Target: band gap of ZnHgSeS (P3m1) equal to 2.016 eV (tolerance 0.050 eV). Varied: thickness of a film with (11-20) faces. Method: PBEsol, VASP. Calculations are available only at 4, 6.1, 8.1 and 10.1 Å.

The search starts at 6.1 Å, which gives 1.624 eV. The value is below the target, and the direction of change is not yet known. A second run at 10.1 Å gives 1.052 eV. Since the last step went the wrong way, 4 Å is tried on the other side. Result: 2.025 eV. That lies within the tolerance, so no further runs are made.